### Target volume per atom for NaZn2Ge2 (I4/mmm): a scan over strain along [001] under uniaxial stress

At which strain along [001] under uniaxial stress does NaZn2Ge2 (I4/mmm) have a volume per atom of 18.669 Å³, to within 0.020 Å³? We address this with PBEsol calculations in the unnamed plane-wave code. Calculations could be carried out at -2, -1, 0, +1 and +2 % and at no other settings.

A first calculation at +1 % returns 18.753 Å³. The result so far is too high. It is known that stretching a crystal usually gives it more volume. The next run therefore uses -1 %. It gives 18.571 Å³. Fitting a straight line to the last two runs points to about +0.1 %. We take 0 % as the nearest option. The result is 18.657 Å³. The result is within the tolerance. No further runs are needed.

For reference, every run from this screening is given below. The rows follow the order of execution.

| strain (%) | volume per atom (Å³) |
|---|---|
| 1 | 18.753 |
| -1 | 18.571 |
| 0 | 18.657 |